The question is at which biaxial strain in the (010) plane the maximum zone-centre phonon frequency without LO shift of Cu2SiS3 (Cmc2_1) reaches 532 cm⁻¹, within 1 cm⁻¹. We answer it with PBEsol calculations in the unnamed code. We can only run the calculation at a fixed set of settings, namely 0, +0.75, +1.5 and +2.25 %.

So first we try 0 %. That gives 542 cm⁻¹. So the opening run was at the edge of the range, and it gave too high a value. There is no room to go further out, which means every remaining candidate is on one side. We take +0.75 % next and get 537 cm⁻¹. A straight line through the last two results hits the target at roughly +1.50 %. The nearest setting to that is +1.5 %, which gives 531 cm⁻¹. At +1.5 %, with 531 cm⁻¹, we're within the tolerance, and we can stop after three runs.